To pin down the biaxial strain in the (100) plane at which TaNbAs2 (Imm2) had a volume per atom of 18.22 Å³, within 0.03 Å³, a series of LAK runs was made in VASP 6.6.1. Only a fixed set of settings was available for the simulations: 0, +0.8, +1.6 and +2.4 %.

At 0 %, the starting point, the result was 18.06 Å³. The value so far was too low. Since stretching a crystal usually gives it more volume, the next run used +1.6 %, which gave 18.39 Å³. According to a linear estimate from the last two points, the target lay at about +0.78 %. The run at +0.8 %, the nearest setting, gave 18.22 Å³. That settled it. The result lay within the tolerance, and three runs had been enough.

The table that follows records all the runs in the order they took place.

| strain (%) | volume per atom (Å³) |
|---|---|
| 0 | 18.06 |
| 1.6 | 18.39 |
| 0.8 | 18.22 |